We look for the pressure that brings the lattice parameter b of SnSiO4 (C2) to 9.31 Å, within 0.01 Å, using SevenNet-l3i5 calculations in SevenNet. We can compute the crystal only at 0, 1.5, 3 and 4.5 GPa.

We start at 0 GPa and obtain 9.44 Å. So far the result is too high, and physics points the way: pressure usually shortens the lattice parameters. The search therefore tries 3 GPa and obtains 9.21 Å. A linear estimate from the last two results points to about 1.7 GPa. We run the closest setting, 1.5 GPa, and get 9.32 Å. The value falls inside the tolerance around the target, which ends the search after three runs.